The aim is to find the biaxial strain in the (001) plane at which the mean nearest-neighbour distance of TiTaVSi6 (P2) reaches 2.4892 Å, to within 0.0030 Å. This is answered with SCAN calculations in VASP. It should be borne in mind that the workflow permits runs at -3, -2, -1 and 0 % alone.

Starting at 0 % yields 2.5092 Å. The value so far is too high. Since stretching a crystal usually moves its atoms apart, the next setting lies on the side this indicates, and -2 % gives 2.4658 Å.

On a linear estimate from the two most recent runs, the target lies near -0.9 %. A run at -1 %, the nearest available setting, gives 2.4879 Å. This falls within tolerance, so the search is complete after three runs.